Biaxial strain in the (001) plane required for a given band gap of TiSi2O6 (C2)

The target is a band gap of 4.147 eV for TiSi2O6 (C2), to within 0.004 eV. The setting varied is biaxial strain in the (001) plane, and each run uses PBE in VASP. Calculations are available only at the following settings: -1.5, -0.75, 0, +0.75 and +1.5 %.

The search begins at 0 %, with a result of 4.122 eV.

Too low, and with only one point the trend is unknown. A run at +0.75 % gives 4.101 eV.

On a straight line through the previous two results the target falls at about -0.89 %. Running at -0.75 %, the nearest setting, gives 4.145 eV.

-0.75 % is the answer: it gives 4.145 eV, close enough to 4.147 eV, after three runs.